# Target formation energy of SrHfO3 (Pnma): determination of the share of Hf replaced by Nb

At which share of Hf replaced by Nb does the formation energy of SrHfO3 (Pnma) reach -3.23 eV/atom, within 0.03 eV/atom? Calculations with PBEsol in VASP answer this. Calculations are available only at 0, 25, 50, 75 and 100 %.

At 25 %, the first result is -3.35 eV/atom.

This is too low, and one run does not show which way to go, so a second run follows at 75 %. It gives -3.09 eV/atom.

The last two runs, joined by a straight line, reach the target at about 48 %. The run at 50 %, the nearest setting, yields -3.21 eV/atom.

The target -3.23 eV/atom is met within the tolerance, which ends the search after three runs.

The runs above are tabulated in the order made.

| share replaced (%) | formation energy (eV/atom) |
|---|---|
| 25 | -3.35 |
| 75 | -3.09 |
| 50 | -3.21 |